**Which biaxial strain in the (0001) plane gives Si6GeSn (R3m) the wanted maximum zone-centre phonon frequency without LO shift**

The question is at which biaxial strain in the (0001) plane the maximum zone-centre phonon frequency without LO shift of Si6GeSn (R3m) reaches 456.7 cm⁻¹, within 0.6 cm⁻¹. I answered it with PBE calculations in VASP. Runs are possible only at 0, +1.2, +2.4 and +3.6 %.

The first setting is 0 %. The result is 463.0 cm⁻¹. With the first run at the limit of the range giving a value that was too high, every remaining setting lies on one side of it. Next in line was +2.4 %, which gave 453.9 cm⁻¹. A linear estimate through the last two runs gives about +1.7 %. +1.2 % is the nearest setting there, with 457.1 cm⁻¹. The result is within the tolerance. The search is finished after three runs.

For reference, the full list of runs, oldest first:

<table>
<tr><th>strain (%)</th><th>max. phonon at Γ, no LO shift (cm⁻¹)</th></tr>
<tr><td>0</td><td>463.0</td></tr>
<tr><td>2.4</td><td>453.9</td></tr>
<tr><td>1.2</td><td>457.1</td></tr>
</table>